This entry searches 11 crystals that contain gallium for a mean nearest-neighbour distance of 1.854 Å, allowing a deviation of 0.040 Å. Each candidate is calculated separately with SevenNet-0 in SevenNet.

Known in advance for all candidates is the mean atomic mass, as listed here:

```
candidate      structure  mean atomic mass (u)
GaIn3N4               Pm                 58.78
Al2GaSb3            P3m1                 81.49
MgGa2O4              R3m                 32.54
YGa3            P6_3/mmc                 74.52
Li2Ga4CuAgS8        Amm2                 45.04
GaPt3         Cu3Au type                163.74
AlGa3Sb2P2          Pmm2                 67.70
AlGa3In2N6            P1                 45.82
Ga4SbAs3           P-43m                 78.18
Al3GaO6               Cm                 24.67
AlGa4N5             Imm2                 37.59
```

The choice follows a trend seen in earlier results for crystals that contain gallium, in which a higher mean atomic mass mostly goes with a larger mean nearest-neighbour distance.

Starting with YGa3, one obtains a mean nearest-neighbour distance of 2.852 Å. A lower mean atomic mass is called for, as the last value was too high. For Al3GaO6, with a mean atomic mass of 24.67 u, the calculation gives 1.811 Å. The last two results, joined by a straight line, suggest a mean atomic mass of about 26.73 u. Among the candidates not yet calculated, MgGa2O4 (32.54 u) is closest. It gives 1.957 Å. The search is concluded with a negative result. According to the results so far and the rule applied, the mean atomic mass of the sought crystal ought to lie in the interval from 24.67 u to 32.54 u. Every untried candidate lies outside it. The closest value recorded is 1.811 Å, for Al3GaO6.